Using LAMMPS 22 Jul 2025 and Stillinger-Weber, we search for the share of Cd replaced by Hg at which ZnCd2Te3 (Cc) reaches a Debye temperature of 161 K within 2 K. Calculations are available only at the following settings: 25, 50, 75 and 100 %.

Starting at 75 %, the calculation yields 165 K. Because the result is too high and one run gives no direction, we add a run at 100 %, which yields 156 K. The settings 75 % and 100 % are neighbours, and the target of 161 K lies between their results, yet neither result is close enough. The nearer one is 75 %, with 165 K. A straight line between the two results reaches the target at about 86 %.